Using GLLB-SC in GPAW, we search 12 crystals of three elements for one with a minimum direct gap of 2.980 eV, allowing a deviation of 0.200 eV. Candidates are calculated one at a time. For the structure relaxation, PBEsol was used, which is not the method behind the values shown here. For every candidate, the mean atomic mass is already known. It is given in the following table.

```
candidate  structure  mean atomic mass (u)
AlGa7N8         P3m1                 39.19
Zn3CdSe4       P-43m                 78.05
ZnGeN2          R-3m                 41.51
TiGe2O6           C2                 32.12
Al3InP4           Pm                 39.96
MgHgS2           R3m                 72.25
GaAl3As4       P-4m2                 56.29
SiGeO4            P2                 27.45
Mg2TeSe        P-4m2                 63.80
Cs2HgS2         Pbam                106.11
CdHgS2        P6_3mc                 94.28
ZnAl2O4       spinel                 26.19
```

We can narrow the search with a trend seen in earlier results for crystals of three elements: those with a higher mean atomic mass mostly have a smaller minimum direct gap.

The search starts with ZnGeN2, which gives 2.063 eV. That is too low. Moving to a lower mean atomic mass, we take TiGe2O6, whose mean atomic mass is 32.12 u. Its result is 7.068 eV. From a linear estimate, a mean atomic mass of about 39.79 u should hit the target. Of the remaining crystals, Al3InP4 is closest at 39.96 u, and its result is 2.875 eV. After three runs, we have found a match: Al3InP4, with 2.875 eV.